Goal: find the biaxial strain in the (11-20) plane at which CuScO2 (R-3m) has a band gap of 1.923 eV within 0.020 eV, using PBEsol calculations in GPAW. At settings other than 0, +1.5, +3 and +4.5 %, no runs can be done.

The search begins at +3 %, with a result of 2.068 eV. Since the value is too high and a single run cannot tell the direction, 0 % is tried next, giving 2.214 eV. Moving away from the target calls for a reversal: +4.5 % yields 1.914 eV. This falls within the tolerance, so the search for 1.923 eV ends with three runs.